Search for a maximum zone-centre phonon frequency without LO shift target among crystals of space group I4mm

Among 13 crystals of space group I4mm, a crystal is sought whose maximum zone-centre phonon frequency without LO shift is 413.1 cm⁻¹ ± 20.0 cm⁻¹. Candidates are calculated one by one with PET-OMat-S in UPET. Known mean atomic mass of the candidates:

```
candidate,mean atomic mass (u)
SrAg2BiP,109
AlRhRu,77
LaScAlN3,42
NbWMoSi6,60
NiCu4Ag2,76
CoCuPt,106
PdWSi,106
KNaNiF4,28
Y2Sc2AlN5,36
NaYVO4,32
ScAlGaN3,31
HfNbCrN3,61
HfTiNbN3,60
```

For crystals of space group I4mm, earlier results indicate that the maximum zone-centre phonon frequency without LO shift is mostly lower where the mean atomic mass is higher. The search uses this as a guide.

1. Calculation begins with ScAlGaN3, which gives 697.9 cm⁻¹.
2. The result exceeds the target. The next candidate has a higher mean atomic mass: NiCu4Ag2 (76 u), giving 243.7 cm⁻¹.
3. The value is below the target, which calls for a lower mean atomic mass. NbWMoSi6, at 60 u, gives 415.5 cm⁻¹.

With this result the crystal matches the target of 413.1 cm⁻¹ within the tolerance, and the search stops.